# How the shear strain between [100] and [001] must be set to reach the wanted band gap in SiGe7Sn2C10 (C2)

Problem: at which shear strain between [100] and [001] does the band gap of SiGe7Sn2C10 (C2) reach 2.074 eV, to within 0.006 eV? This is answered by calculations with HSE06 in VASP. The geometries used here come from relaxations with PBE. The available settings are 0, +0.75, +1.5 and +2.25 %. Runs cannot be performed anywhere else.

Starting at 0 %, the calculation gives 2.195 eV.
The first run, at the outermost setting, gave a value that is too high. With that, the search can only move in one direction. Next comes +0.75 %, with a result of 2.171 eV.
The step was in the correct direction yet fell short, so we move further, to +1.5 %, and obtain 2.126 eV.
A straight line through the last two runs reaches the target at about +2.37 %. The nearest available setting is +2.25 %, which gives 2.071 eV.
That is close enough to the target, so we stop here.